The task is to find the biaxial strain in the (0001) plane at which AlGaPN (P3m1) has a strain normal to the plane of 0.45 %, within 0.10 %, using PBEsol in VASP. Calculations are available only at the following settings: -2, -1, +1 and +2 %.

The first run, at -2 %, gives 0.96 %. Because a crystal that is stretched in a plane usually gets thinner across it and the value so far is too high, -1 % is the setting to try next. It gives 0.48 %. The result meets the target of 0.45 % within the tolerance, so no further run is needed. The search took two runs.